## Search over strain along [001] under uniaxial stress for a wanted mean nearest-neighbour distance in Fe2MoB4 (Immm)

Which strain along [001] under uniaxial stress brings the mean nearest-neighbour distance of Fe2MoB4 (Immm) to 1.9213 Å within 0.0010 Å? PBEsol runs in GPAW decide it. Settings other than -1.5, -0.75, 0, +0.75 and +1.5 % cannot be run.

Start at +1.5 %, giving 1.9448 Å. So far the value is too high. It is known that stretching a crystal usually moves its atoms apart, so the next run uses +0.75 % and gives 1.9407 Å. The step went the right way but not far enough. 0 % gives 1.9340 Å. By a linear estimate the target lies at about −1.42 %. Next run at −1.5 %, the nearest setting: 1.9210 Å. This meets the target: −1.5 %, with 1.9210 Å, after four runs.